Which of 12 crystals of three elements has a maximum zone-centre phonon frequency without LO shift of 392.13 cm⁻¹, within 20.00 cm⁻¹, is settled here by calculating the candidates one after another with PET-OMat-S in UPET 0.3.1.

Values of the mean nearest-neighbour distance, known from earlier calculations, are collected below for all candidates.

```
candidate  structure  mean nearest-neighbour distance (Å)
AlCo2Ni       P2_1/m                               2.4378
YSc4N5          I4/m                               2.2339
HfTiN2           R3m                               2.0378
BiFeO3           R3c                               2.0608
Ni3RuSi8        C2/m                               2.3608
MnNi5Ir6      P4/mmm                               2.5917
MgZn3O4         P3m1                               1.9999
NaHgCl2       P4/mmm                               2.9361
TiVSi4        P2_1/m                               2.4775
GeSb2S4        I-4m2                               2.7076
MnPtTe2         Imm2                               2.7957
TiVW            Imma                               2.7106
```

As earlier results for crystals of three elements show, those with a larger mean nearest-neighbour distance tend to have a lower maximum zone-centre phonon frequency without LO shift, which serves as a guide in choosing candidates.

1. The first candidate is AlCo2Ni, with a maximum zone-centre phonon frequency without LO shift of 355.01 cm⁻¹.
2. Next comes Ni3RuSi8, chosen for its smaller mean nearest-neighbour distance of 2.3608 Å because the last result was too low, and it yields 386.63 cm⁻¹.

Here the tolerance is met, and this crystal is the one that was looked for.